The aim is to find the pressure at which the mean nearest-neighbour distance of ZrTi2TaSi4 (Pmm2) comes to 2.579 Å, within 0.003 Å. Calculations with PET-OMat-S in UPET 0.3.1 are used for this. Runs can be carried out at the following settings only: 0, 3, 6, 9 and 12 GPa.

The initial run at 3 GPa gives a value of 2.593 Å.

As pressure usually brings the atoms closer together, and the present result is too high, the setting 9 GPa lies on the appropriate side. Its run gives 2.566 Å.

Drawing a straight line through the last two results places the target at about 6.1 GPa. The run is made at 6 GPa, the nearest setting, and gives 2.580 Å.

This value meets the tolerance, and no further runs are needed.